## Search over biaxial strain in the (0001) plane for the target volume per atom of Si3Ge3N8 (P-6)

For Si3Ge3N8 (P-6), we vary the biaxial strain in the (0001) plane and calculate the volume per atom with PBE in CP2K until it meets 11.479 Å³, within 0.030 Å³. We can run calculations only at -3, -2, -1 and 0 %.

The first run, at 0 %, gives 11.670 Å³. The current result is too high, and stretching a crystal usually gives it more volume. The next run therefore uses -1 % and yields 11.483 Å³. The run at -1 % gives 11.483 Å³, which meets the target of 11.479 Å³. The search takes two runs.